This search looks through 11 crystals that contain bismuth for a shear modulus of 7.0 GPa, within 0.9 GPa. I ran MACE-MPA-0+D3(BJ) calculations in MACE for one candidate after another.

I start from the volume per atom of the candidates, which earlier calculations have already determined. The values are listed below.

| candidate | structure | volume per atom (Å³) |
|---|---|---|
| Bi2Sb2Te3Se3 | Pm | 30.1 |
| Bi4I3Br | Cm | 39.0 |
| GeBiTe3 | P-31m | 32.4 |
| ZnCdBi4O12 | Pm | 14.1 |
| Bi3SbS6 | R-3m | 25.3 |
| Bi2Sb2Te5S | Pm | 31.7 |
| ScBi3O6 | R3 | 15.2 |
| LaScAlBiO6 | R3 | 12.2 |
| BiSb3Te4Se2 | Cm | 30.5 |
| Bi5SbTe2S7 | Cm | 27.5 |
| MnBi2Te2Se2 | R-3m | 27.9 |

To choose among the candidates, I rely on earlier results for crystals that contain bismuth, which show that those with a larger volume per atom mostly have a lower shear modulus.

I began with Bi2Sb2Te5S, whose shear modulus I calculated as 15.8 GPa.

The result is above the target. Next came GeBiTe3, with a larger volume per atom of 32.4 Å³, which gave 15.3 GPa.

Since the value exceeds the target, I took Bi4I3Br, whose volume per atom is larger at 39.0 Å³. The result was 6.9 GPa.

This is the crystal the search was meant to find, and no further candidates need checking.